Adjustment of number of layers to meet a band gap specification for MoSe2 (P6_3/mmc)

To find the number of layers that brings the band gap of MoSe2 (P6_3/mmc) to 0.758 eV (within 0.040 eV), a series of rVV10 calculations was run in VASP. Before these calculations, all structures were relaxed using PBE+D3(BJ). Only the following settings can be checked: 1, 2, 3 and 5 layers.

The first run, at 1 layer, gives 1.570 eV. The first run used the setting at one end of the range, and its value came out too high. Only settings on one side remain, so 2 layers is next. It gives 1.053 eV.

Not far enough yet. At 5 layers, one step further, the result is 0.775 eV. Since this is within tolerance, the search ends after three runs.